# Si5SnN8 (Pm): setting the volume per atom with the share of Si replaced by Ge

The question here is at which share of Si replaced by Ge the volume per atom of Si5SnN8 (Pm) reaches 12.190 Å³, within 0.070 Å³. We answer it with LDA calculations in CP2K. The available settings are limited to 0, 40, 60, 80 and 100 %.

The first calculation is done at 40 %. It comes out at 11.643 Å³. The result falls short of the target, but one point alone gives no direction. A second run at 80 % yields 12.192 Å³.

The result is close enough to the target, so we are done after two runs. If we interpolate between the runs, the value would be exactly 12.190 Å³ at roughly 79.9 %.